This search goes through 9 sheets that contain sulfur to find one with an electron affinity of 5.4 eV, within 0.1 eV. Candidates are calculated one by one with LDA, using GPAW.

The following table gives the band gap of the candidates, taken from earlier calculations.

| candidate | form | band gap (eV) |
|---|---|---|
| Pt2SnTe2Se2S2 | single layer | 1.28 |
| Ge4Se3S | single layer | 0.89 |
| WS2 | 3 layers | 1.09 |
| ZrS2 | parallel, S over Zr | 0.76 |
| HfSnS4 | single layer | 0.16 |
| HfSeS | 2 layers | 0.43 |
| Sn8Te3Se4S | single layer | 0.46 |
| MoS2 | 4 layers | 0.85 |
| In4Te2SeS | single layer | 1.45 |

For sheets that contain sulfur, earlier results give a useful rule: when the band gap is larger, the electron affinity is mostly smaller. The choice below follows this rule.

First, WS2 is calculated. The result is an electron affinity of 4.3 eV. This is too low, so the next candidate should have a smaller band gap. We take Sn8Te3Se4S, whose band gap is 0.46 eV. It gives 3.7 eV. Against the expected tendency, Sn8Te3Se4S moved the result away from the target. The band gap alone does not determine the outcome. The search goes on. To raise the result, we choose a smaller band gap. The candidate HfSnS4 (0.16 eV) gives 6.5 eV. Linear estimate: a band gap of about 0.28 eV. Nearest candidate left: HfSeS, with 0.43 eV. Result: 5.4 eV. This matches the target of 5.4 eV within the tolerance, so this crystal is the one we are looking for.